## The pressure at which ScGaN2 (P3m1) reaches a target mean nearest-neighbour distance

We look for the pressure that brings the mean nearest-neighbour distance of ScGaN2 (P3m1) to 1.9700 Å within 0.0010 Å, calculating with PET-MAD-S 1.6 in UPET 0.3.1. Calculations are available only at the following settings: 0, 1.5, 3 and 6 GPa.

At 0 GPa, the starting point, the calculation gives 1.9817 Å. The present result is too high, and pressure usually brings the atoms closer together. This points to 3 GPa as the next setting. There the value comes out at 1.9706 Å. The deviation from the target is now within the tolerance. The search therefore ends after two runs.